We are looking among 10 crystals with the half-Heusler structure for one with a longitudinal speed of sound of 4.4 km/s, to within 0.1 km/s. Each candidate is calculated separately with MACE-MPA-0 in MACE 0.3.16. Earlier calculations give the mean nearest-neighbour distance for each candidate, as listed below.

\begin{tabular}{lr}
\hline
candidate & mean nearest-neighbour distance (Å) \\
\hline
TaPtSi & 2.5798 \\
YPdSn & 2.8996 \\
VPtSi & 2.5058 \\
ScNiBi & 2.7117 \\
NbPtSi & 2.5894 \\
InNiSb & 2.7298 \\
CdPtPb & 2.8720 \\
NiReSb & 2.5439 \\
CoPtSi & 2.4314 \\
FeSiAs & 2.3903 \\
\hline
\end{tabular}

To pick candidates we lean on earlier results for crystals with the half-Heusler structure: those with a larger mean nearest-neighbour distance mostly have a lower longitudinal speed of sound.

The first candidate is CdPtPb. Its longitudinal speed of sound comes out as 2.5 km/s. Since we fell short, we look for a smaller mean nearest-neighbour distance. FeSiAs, at 2.3903 Å, gives 4.4 km/s. That meets the target of 4.4 km/s within the tolerance, and the search stops here.